The task is to determine the biaxial strain in the (0001) plane that brings the density of states near the Fermi level of HfWSiC (R3m) to 0.41 states/eV per atom within 0.01 states/eV per atom. All runs use PBEsol in ABINIT. The set of permitted settings is -3, -2, -1 and 0 %. Runs outside this set are not possible.

Starting at -2 %, the calculation gives 0.56 states/eV per atom.

This is above the target. One run does not show which direction to go, so a second run is made at 0 %. It gives 0.41 states/eV per atom. The result meets the target of 0.41 states/eV per atom within tolerance. The search ends after two runs.